Among 11 crystals of space group P4/mmm, I look for one with an elastic constant C13 of 82.65 GPa, allowing 2.00 GPa either way. Each candidate is calculated separately with MACE-MPA-0 in MACE.

From earlier calculations I already know the formation energy of each candidate:

| candidate | formation energy (eV/atom) |
|---|---|
| Ba3Hf2PbO9 | -2.9581 |
| HfMoSi4 | -0.4551 |
| CoNi2Cu4Pt | 0.0351 |
| BaAl2PbO6 | -2.3053 |
| Al5PtW2 | -0.1521 |
| Ti2ZnNi | -0.2511 |
| TiAg3 | 0.0343 |
| Sr2ZrOsO6 | -2.5656 |
| MgHfAl2O6 | -2.7885 |
| BaCaHf2O6 | -3.4615 |
| TaVW2 | -0.0427 |

Earlier results on crystals of space group P4/mmm link a higher formation energy to a higher elastic constant C13 in most cases, and I rely on that when picking candidates. My first calculation is for TaVW2, and it gives 202.49 GPa. The result lies above the target. Next I take BaCaHf2O6, with a lower formation energy of -3.4615 eV/atom, and obtain 83.23 GPa. So this is the crystal the search was after, and I stop here.